Using PBE in Quantum ESPRESSO, we look for a crystal with an ionisation energy of 6.001 eV, within 0.100 eV, among 14 films that contain carbon. The candidates are calculated one by one.

Earlier calculations give the band gap of each candidate, listed in the table below.

<table>
<tr><th>candidate</th><th>crystal structure</th><th>film</th><th>band gap (eV)</th></tr>
<tr><td>VTlC2(11-20)</td><td>R3m</td><td>7.0 Å</td><td>0.2</td></tr>
<tr><td>SiSn2C(11-20)</td><td>P3m1</td><td>7.8 Å</td><td>0.5</td></tr>
<tr><td>Cs2PdC2(11-20)</td><td>P-3m1</td><td>11.5 Å</td><td>1.1</td></tr>
<tr><td>LiBC(11-20)</td><td>P6_3/mmc</td><td>6.9 Å</td><td>1.1</td></tr>
<tr><td>Al2CO(100)</td><td>Ima2</td><td>7.9 Å</td><td>0.3</td></tr>
<tr><td>Si3C(11-20)</td><td>P3m1</td><td>6.8 Å</td><td>0.2</td></tr>
<tr><td>Si3Pb2C5(100)</td><td>C2</td><td>7.5 Å</td><td>0.3</td></tr>
<tr><td>Si5C(11-20)</td><td>P3m1</td><td>3.6 Å</td><td>0.6</td></tr>
<tr><td>KCaCO3F(11-20)</td><td>P-6m2</td><td>7.7 Å</td><td>3.8</td></tr>
<tr><td>Si2CN4(100)</td><td>Aea2</td><td>8.3 Å</td><td>3.6</td></tr>
<tr><td>GeC(10-10)</td><td>wurtzite</td><td>11.3 Å, H-capped</td><td>2.6</td></tr>
<tr><td>Li2CO3(001)</td><td>C2/c</td><td>11.5 Å</td><td>5.0</td></tr>
<tr><td>MgCO3(110)</td><td>Pnma</td><td>7.0 Å</td><td>3.8</td></tr>
<tr><td>SrHfCO(11-20)</td><td>R3m</td><td>5.2 Å</td><td>0.4</td></tr>
</table>

Earlier results tell us something useful here: among films that contain carbon, the ionisation energy is mostly higher when the band gap is larger. The choice of candidates follows this trend.

1. Starting with KCaCO3F(11-20), we get an ionisation energy of 5.682 eV.
2. The result is below the target. We therefore pick a crystal with a larger band gap, Li2CO3(001) (5.0 eV), and get 6.042 eV.

That meets the target of 6.001 eV within the tolerance, so this is the crystal we wanted.